This entry tracks the search for the strain along [0001] under uniaxial stress that brings the band gap of SiC (P3m1) to 2.78 eV, within 0.01 eV, using LAK calculations in VASP. Before these calculations, all structures had been relaxed with PBEsol. Keep in mind that results exist only at -3.6, -2.4, -1.2 and 0 %.

The first run, at 0 %, gives 2.82 eV. An extreme setting was tried first. The value there is too high. Only one direction is left open. Setting -2.4 % is run next. It yields 2.66 eV.

Somewhere between -2.4 % and 0 % the target is reached. A run at -1.2 %, in that range, gives 2.78 eV. It is within the tolerance, so the search is done after three runs.

For reference, this is the full set of runs, in the order in which we made them.

\begin{tabular}{lr}
\hline
strain (\%) & band gap (eV) \\
\hline
0 & 2.82 \\
-2.4 & 2.66 \\
-1.2 & 2.78 \\
\hline
\end{tabular}